## Setting the strain along [1-100] under uniaxial stress to reach a wanted transverse strain for Fe2TeSe (P-6m2)

Let us find the strain along [1-100] under uniaxial stress at which Fe2TeSe (P-6m2) reaches a transverse strain of 0.473 %, to within 0.100 %. We try settings one at a time, calculating each with SevenNet 0.13.0 at the SevenNet-l3i5 level. Keep in mind that results can be obtained for -3, -1.5, +1.5 and +3 % only, so those are the settings we can check.

As a starting point we take −3 %, which gives 1.062 %.
The value so far is too high. Since a crystal that is stretched in one direction usually shrinks across it, the next setting should be +1.5 %. It gives −0.511 %.
Drawing a straight line through the last two points, we expect the target near −1.3 %. We run the closest setting, −1.5 %, and get 0.524 %.
That is close enough to the target of 0.473 %, and we can stop.